The question addressed is at which biaxial strain in the (001) plane the band gap of MgH2 (Pbcn) reaches 3.60 eV, within 0.02 eV. This is answered by vdW-DF-cx calculations in SIESTA. Runs are possible at -2, -1, 0, +1 and +2 % and at no other settings.

A first run was made at 0 %, giving 3.70 eV. A second run at +1 % was needed, because the value was too high and one run alone gives no direction. It yielded 3.80 eV. Drawing a straight line through the last two results gives about -1.0 % for the target. At -1 %, the nearest setting available, 3.59 eV was found. The search was completed after three runs: -1 % gives 3.59 eV, which meets the target.